Selection of a crystal with a target longitudinal speed of sound from crystals of space group I-4m2 that contain antimony

Among 9 crystals of space group I-4m2 that contain antimony, the one with a longitudinal speed of sound of 3.972 km/s, within 0.060 km/s, is sought. The longitudinal speed of sound is calculated with r2SCAN in VASP 6.6.1 for one candidate at a time.

Below, each candidate is listed with its volume per atom from earlier calculations.

| candidate | volume per atom (Å³) |
|---|---|
| Ga3SbAs2 | 24.7 |
| Al3SbAs2 | 25.0 |
| GaIn2Sb2P | 29.8 |
| AlIn2Sb3 | 33.2 |
| AlIn4Sb5 | 34.0 |
| Al2GaSb3 | 29.3 |
| Al4GaSb2As3 | 25.3 |
| In3SbAs2 | 30.7 |
| AlGa2Sb3 | 29.1 |

For crystals of space group I-4m2 that contain antimony, it is known from earlier results that a larger volume per atom is mostly accompanied by a lower longitudinal speed of sound. This trend is used to select the next candidate.

The search starts with Al4GaSb2As3, which gives 5.315 km/s.

A larger volume per atom is sought in the next candidate because the last result lies above the target. This leads to AlIn2Sb3, with 33.2 Å³, which gives 4.002 km/s.

This crystal is therefore accepted as the one looked for, and the search is concluded.